The task was to determine at which share of Si replaced by Sn Si3Ge3N8 (C2) has a mean nearest-neighbour distance of 1.7681 Å to within 0.0070 Å. I answered it with PBE runs in VASP. The available settings are limited to 0, 33.3, 66.7 and 100 %, and I have no runs at any other value.

Starting point: 33.3 %, result 1.8020 Å. The value is above the target. To find the direction, I tried 0 %, which gave 1.7728 Å. The result lies within the tolerance of the target, so no further runs are needed.